The task is to find which of 11 crystals that contain zinc has a band gap of 2.695 eV, within 0.070 eV. We calculate the band gap for one candidate at a time with mBJ in VASP 6.6.1. The geometries come from an earlier relaxation with PBEsol. Before starting, here is the mean atomic mass of every candidate, taken as known.

| candidate | structure | mean atomic mass (u) |
|---|---|---|
| ZnSiO3 | Ibam | 28.3 |
| ZnCdO2 | Pmc2_1 | 52.4 |
| MnZnTe2 | Cm | 93.9 |
| ZnBe2Cd3O6 | P1 | 43.1 |
| MgZn4Cd3O8 | R-3m | 46.9 |
| Zn6Cd2Se3S5 | P3m1 | 63.4 |
| Zn3Cd2S5 | R3m | 58.1 |
| V2Zn2O7 | C2/m | 31.3 |
| Zn3Te2S | C222 | 80.6 |
| ZnCd3Se8 | R-3 | 86.2 |
| CaZn2SeS2 | P3m1 | 52.3 |

For crystals that contain zinc, earlier results suggest that the mean atomic mass and the band gap move in opposite directions: a higher mean atomic mass mostly means a smaller band gap. The choice of candidate follows this rule.

We start with MnZnTe2, which gives 1.381 eV.

The value is below the target, so we go to a lower mean atomic mass. Zn6Cd2Se3S5, with 63.4 u, gives 2.251 eV.

From a straight line through the last two results, the target should sit at a mean atomic mass of about 47.8 u. MgZn4Cd3O8, with 46.9 u, is the nearest remaining candidate and gives 2.102 eV.

The result for MgZn4Cd3O8 breaks the rule of thumb, a reminder that the mean atomic mass is not the only factor. The search continues. Since the result is too low, the next candidate should have a lower mean atomic mass. We take V2Zn2O7 (31.3 u) and get 2.652 eV.

Its value is close enough to 2.695 eV, which makes it the crystal we wanted. The search took four runs.